The question addressed was which of 14 crystals of space group Pmm2 would have a mean nearest-neighbour distance of 2.47 Å with a tolerance of 0.03 Å. Calculations with PBEsol in VASP were performed on one candidate at a time.

The table below gives the known mean atomic mass of each candidate.

```
candidate     mean atomic mass (u)
NiPd2Pt                      116.7
Cd2Sn2TeSe2S                  97.5
Ba3Ti2SnO9                    51.4
BeCd2PbSe4                    94.6
Al2In2PN3                     44.6
Mg2Cd4Te5Se                  101.3
InCuTeO                       80.5
Nb2AgBiO6                     59.9
MnFeCoNi5                     57.9
TiNbSiGe                      60.4
GaAg6Sn                      104.5
Al3InSb2As2                   73.6
ScHf2AuO6                     69.5
ZrTaNb2N4                     64.3
```

The choice of candidates was guided by earlier results for crystals of space group Pmm2, in which the mean nearest-neighbour distance was mostly larger where the mean atomic mass was higher.

The first candidate was TiNbSiGe, whose mean nearest-neighbour distance came out as 2.59 Å. Being too high, the result led to the choice of MnFeCoNi5, a crystal with a lower mean atomic mass of 57.9 u, which yielded 2.45 Å. The crystal was therefore the one sought, and the search concluded.